## A target mean nearest-neighbour distance among crystals of space group P-3m1 that contain tellurium

We have 12 crystals of space group P-3m1 that contain tellurium. We want one with a mean nearest-neighbour distance of 3.2158 Å, give or take 0.0200 Å. Each candidate is calculated in turn with PET-OMat-S in UPET 0.3.1.

For each candidate, the mean atomic mass is already known:

| candidate | mean atomic mass (u) |
|---|---|
| Hg2SnTe2Se | 142.34 |
| NaLiAg2Te2 | 83.48 |
| Pb3Te2Se | 159.30 |
| Sn3Te2Se | 115.05 |
| Bi2SbTe3 | 153.75 |
| CdPb2Te3 | 151.60 |
| HfPdTe4 | 132.55 |
| Ge3Te2Se | 92.01 |
| FeAuTe2 | 127.00 |
| ZnCd2TeSe2 | 95.96 |
| MgMnTe2 | 83.61 |
| CdSn2Te3 | 122.10 |

For crystals of space group P-3m1 that contain tellurium, mean atomic mass and mean nearest-neighbour distance tend to rise together. A higher mean atomic mass mostly means a larger mean nearest-neighbour distance. This trend steers the search.

1. The search begins with CdPb2Te3, which gives 3.1795 Å.
2. The result is too low. Pb3Te2Se has a higher mean atomic mass, namely 159.30 u. It comes out at 3.2044 Å.

This is the crystal we were looking for. Its result matches the target, 3.2158 Å.